For Mo (bcc), the biaxial strain in the (001) plane is sought at which the c-axis phonon-limited resistivity at 300 K equals 5.22 μΩ cm within 0.04 μΩ cm. All runs use r2SCAN in the unnamed code. Runs exist for -1.6, -0.8, +0.8 and +1.6 % only.

A first calculation at +1.6 % returns 5.96 μΩ cm. Too high a value at the very first setting, which lies at one end of the range, leaves settings on one side only. Of these, +0.8 % is tried next and gives 5.61 μΩ cm. The last two runs, joined by a straight line, point to roughly −0.09 %. −0.8 % is the closest setting available and yields 5.24 μΩ cm. The search is complete after three runs, since the result lies within the tolerance.